Among 12 crystals of three elements, one with a longitudinal speed of sound of 6.207 km/s within 0.100 km/s is the goal. We compute the longitudinal speed of sound candidate by candidate with SevenNet-l3i5 in SevenNet. For each candidate, earlier calculations already provide the mean nearest-neighbour distance. The following table summarises these values.

| candidate | structure | mean nearest-neighbour distance (Å) |
|---|---|---|
| W2MoSi6 | C222 | 2.562 |
| GaInS2 | P4/mmm | 2.731 |
| SnPb3Te4 | Pm-3m | 3.266 |
| AlGa5N6 | Cm | 1.945 |
| MgNi2Sn | Heusler | 2.667 |
| Ga2CO | P3m1 | 1.979 |
| Ga2Pt3Sn2 | Cm | 2.627 |
| Ta2Nb4S15 | Cm | 2.400 |
| Co5CuRu | P-6m2 | 2.495 |
| NaEuZn2 | P4/mmm | 3.200 |
| Sn4Se5S3 | Cm | 2.668 |
| Ta2NbP3 | P-62m | 2.539 |

Earlier results indicate that, within crystals of three elements, the longitudinal speed of sound is mostly lower where the mean nearest-neighbour distance is larger. This trend guides the selection.

The first candidate is MgNi2Sn, and its longitudinal speed of sound is 4.429 km/s.

Since the value is too low, the search moves to Ta2Nb4S15, whose mean nearest-neighbour distance is smaller at 2.400 Å. Its result is 3.871 km/s.

The calculation for Ta2Nb4S15 departs from the target instead of approaching it. Other factors besides the mean nearest-neighbour distance clearly play a part, and the search proceeds. Since the value is too low, the search moves to AlGa5N6, whose mean nearest-neighbour distance is smaller at 1.945 Å. Its result is 7.449 km/s.

The last two results, joined by a straight line, reach the target at a mean nearest-neighbour distance of about 2.103 Å. Next comes Ga2CO, the closest left at 1.979 Å, which gives 6.148 km/s.

This crystal is the one the search looks for, so the search ends.